### Choosing a crystal with a set elastic constant C13 from a group of crystals that contain zinc

The task was to find which of 10 crystals that contain zinc had an elastic constant C13 of 100 GPa, within 2 GPa. The elastic constant C13 was calculated with PBE in the unnamed plane-wave code for one candidate at a time.

For each candidate, the mean nearest-neighbour distance was known from earlier calculations. The values were as follows.

| candidate | mean nearest-neighbour distance (Å) |
|---|---|
| Mg3ZnIn2 (P-62m) | 3.020 |
| Zn3CdSe2S2 (P3m1) | 2.441 |
| Mg3ZnHg2Se6 (P3m1) | 2.593 |
| ZnCd2Se2S (I-4m2) | 2.536 |
| ZnSiAs2 (I-42d) | 2.413 |
| MgZnCdTe3 (P3m1) | 2.759 |
| Zn4AlInO7 (P6_3/mmc) | 1.978 |
| ZnCdO2 (P3m1) | 2.044 |
| ZnCd3Te2Se2 (P3m1) | 2.677 |
| ZrZnCu2S4 (I-4) | 2.345 |

The choice was guided by earlier results for crystals that contain zinc, in which a larger mean nearest-neighbour distance was mostly found together with a lower elastic constant C13.

The search began with ZnSiAs2. Its elastic constant C13 came out as 48 GPa. Because the result was too low, the search turned to a smaller mean nearest-neighbour distance. Zn4AlInO7, with a mean nearest-neighbour distance of 1.978 Å, gave 101 GPa. This crystal was therefore the one sought, found after two runs.